The task is to find, among 14 crystals of space group Pm, one whose transverse speed of sound equals 3.92 km/s within 0.08 km/s. Calculations with SevenNet-0 in SevenNet are done one candidate at a time.

Each candidate's mean nearest-neighbour distance is available from earlier calculations. These values appear in the table that follows.

| candidate | mean nearest-neighbour distance (Å) |
|---|---|
| ZrHfTiNbSi4 | 2.5480 |
| Bi4IBr3O4 | 2.5047 |
| NiPtSiGe | 2.3933 |
| Ni6Pt2Si7Ge | 2.3322 |
| Ni8Si3Ge5 | 2.3420 |
| CsK3Ag2Bi2 | 3.2797 |
| Mg3Zn2CdTe6 | 2.7542 |
| Si2GeSn3N8 | 1.8549 |
| La3In4BiO12 | 2.2287 |
| Hf2TiSnC2O2 | 2.1223 |
| Si3Ge2SnN8 | 1.7865 |
| La2C2BrN4Cl | 1.8824 |
| Mg3Zn4CdO8 | 2.0049 |
| Ni3RuSi4 | 2.3361 |

The choice is guided by a trend. For crystals of space group Pm, those with a larger mean nearest-neighbour distance mostly show a lower transverse speed of sound.

First, NiPtSiGe is calculated. Its transverse speed of sound is 1.81 km/s.

The result lies below the target. We therefore turn to a crystal with a smaller mean nearest-neighbour distance: Si3Ge2SnN8, at 1.7865 Å. Its value is 3.94 km/s.

This crystal meets the requirement, and the search ends.